In this example we had 13 crystals of four elements and wanted to find one with a density of 4.207 g/cm³, within 0.100 g/cm³. We calculated the density with revPBE in VASP, one candidate at a time. For every candidate, the mean atomic mass was known in advance. It is given in the table below.

| candidate | mean atomic mass (u) |
|---|---|
| ZrSi5Ge3C3 (Pm) | 40 |
| Cu2HgSnS4 (I-4) | 72 |
| ZrSi3Ge2N8 (R-3m) | 31 |
| SiGeSn2O8 (P1) | 39 |
| MgPb2SeS2 (P3m1) | 97 |
| Ni3IrSi2Ge2 (Pm) | 71 |
| Zn2PbSe2S (P-3m1) | 88 |
| Sr3LiSbO6 (R-3c) | 44 |
| Cu2ZnSnS4 (I-4) | 55 |
| TiNbAl4Ru2 (P-4m2) | 56 |
| CaLaTa2O6 (Fm-3m) | 64 |
| Sr3LiNbO6 (R-3c) | 42 |
| MgNb2Pb3O9 (P-3m1) | 65 |

We used a trend seen in earlier results for crystals of four elements: those with a higher mean atomic mass mostly had a higher density. This guided which candidate we picked.

We began with SiGeSn2O8 and obtained a density of 3.327 g/cm³. The last value was too low, so we looked for a higher mean atomic mass. With 44 u, Sr3LiSbO6 fit, and it gave 4.933 g/cm³. From a linear estimate through the last two points, the target lay near a mean atomic mass of 42 u. The nearest candidate left was Sr3LiNbO6, with 42 u. Its result was 4.678 g/cm³. The result was above the target. We therefore picked ZrSi5Ge3C3, with a lower mean atomic mass of 40 u, and got 4.216 g/cm³. Since this matched the target of 4.207 g/cm³ closely enough, we had found the crystal we wanted.